Our goal is a density of 5.29 g/cm³, within 0.10 g/cm³, among 12 crystals that contain potassium. We compute the density of one candidate after another with PBE in the unnamed plane-wave code.

Our starting point is the mean atomic mass of each candidate, listed below.

```
candidate  structure  mean atomic mass (u)
K2CdSiSe4        I-4                    67
KBiO2           R-3m                    70
K4ZnSbAs         R3m                    60
KCrO2           C2/m                    31
K2Pb7          P-3m1                   170
K2MgSnF6        C2/m                    34
KZr2BiO6       Fm-3m                    53
KBrO3            R3m                    33
K4MnPtF12       R-3m                    35
KNaSn7          P3m1                    99
K2NaAlAs2       Ibam                    46
K2AgF4          Cmmm                    37
```

The choice follows a trend seen in earlier results for crystals that contain potassium. Those with a higher mean atomic mass mostly have a higher density. We start with K2NaAlAs2, whose density comes out at 2.75 g/cm³. That is too low, so we turn to a crystal with a higher mean atomic mass: KNaSn7, with 99 u. It gives 5.29 g/cm³. With this crystal the search is complete after two runs, since it is the one we are looking for.